The task is to find, among 10 crystals of space group P3m1, one with an elastic constant C44 of 56 GPa, to within 4 GPa. Each candidate needs its own MACE-MPA-0 calculation in MACE 0.3.16. Earlier calculations give the volume per atom for every candidate. We collect these values in the following table.

```
candidate,volume per atom (Å³)
Ti3Al2Mo3C4,12.331
CdCo7O8,12.880
Ga2InBSb4,28.331
AlGa4In3Sb8,32.072
In2SbP,31.151
Al3CoNiCu,12.153
Co3Ni4Cu,11.058
Zr5NbC3N3,12.362
FeMoBiP,16.737
MgCdHg8Se10,30.591
```

For crystals of space group P3m1, previous calculations show that volume per atom and elastic constant C44 mostly move in opposite directions. A larger volume per atom thus points to a lower elastic constant C44, and we choose accordingly.

1. You start with Ga2InBSb4, which gives 20 GPa.
2. The value is too low. Next is FeMoBiP, whose volume per atom of 16.737 Å³ is smaller, and the result is 33 GPa.
3. That is too low, so the next candidate has a smaller volume per atom: CdCo7O8, with 12.880 Å³. It gives 33 GPa.
4. To raise the value, you take Co3Ni4Cu, with a smaller volume per atom (11.058 Å³), and obtain 65 GPa.
5. A linear estimate from the last two results points to a volume per atom near 11.570 Å³. The closest remaining candidate is Al3CoNiCu (12.153 Å³), which yields 57 GPa.

That matches the target of 56 GPa, and the search ends after five runs.